### Identifying a crystal with a specified mean nearest-neighbour distance among crystals that contain sulfur

The question is which of 11 crystals that contain sulfur has a mean nearest-neighbour distance within 0.01 Å of 2.30 Å. PBE+D3(BJ) calculations in VASP 6.6.1 are done for one candidate at a time. Known values of mean atomic mass for each candidate are given in the table.

```
candidate,structure,mean atomic mass (u)
Bi2Te2S,R-3m,141.0
W2Mo2Se7S,Pm,95.4
PtSn3Se3S5,Pm,79.0
SiS2,P2_1/c,30.7
ZrMoS4,R3m,52.6
VCrS4,P-6m2,38.5
TiSeS,P3m1,53.0
HfWS4,R3m,81.8
Pt3Se4S2,R3,107.2
WS2,P6_3/mmc,82.7
ReMoTe2S2,Pm,100.2
```

Earlier results for crystals that contain sulfur show that those with a higher mean atomic mass mostly have a larger mean nearest-neighbour distance. This was used to guide the choice.

The first candidate is ZrMoS4, with a mean nearest-neighbour distance of 2.48 Å. The result is too high, so a crystal with a lower mean atomic mass is chosen next: SiS2, with 30.7 u. It gives 2.14 Å. From the last two results, a linear estimate gives roughly 41.0 u for the mean atomic mass. The candidate left that comes nearest is VCrS4 (38.5 u). It gives 2.31 Å. This crystal is therefore the one that was looked for.